# Finding the strain along [0001] under uniaxial stress that gives Zn2TeS (R3m) a wanted band gap

At which strain along [0001] under uniaxial stress does the band gap of Zn2TeS (R3m) reach 0.939 eV, within 0.004 eV? To answer this, calculations with GLLB-SC in GPAW are run at several settings. It should be kept in mind that the geometries come from a prior relaxation with PBEsol. The calculations, however, can only be carried out at -1.5, -1, -0.5 and 0 %, and at no other settings.

The search opens with a run at 0 %, and the result is 0.874 eV. With the first setting at the end of the range giving a value that is too low, there is only one direction left in which to look. The search therefore continues with −1 %, which yields 0.939 eV. This meets the target of 0.939 eV within the tolerance, and so the search is finished.